### Finding the pressure that sets the density of Ca3H2I4 (I4/mmm)

This search finds the pressure for which the density of Ca3H2I4 (I4/mmm) equals 3.8 g/cm³ within 0.1 g/cm³. Calculations: PBE, SIESTA 5.4.2. We can only run the calculations at 0, 1.5, 3 and 6 GPa.

First run: 0 GPa, giving 2.9 g/cm³. The value so far is too low. Since pressure raises the density, the next setting is 3 GPa. It gives 3.4 g/cm³. A linear estimate from the last two runs points to about 5.4 GPa. We run the nearest setting, 6 GPa, and get 3.8 g/cm³. This is within the tolerance, so the search ends.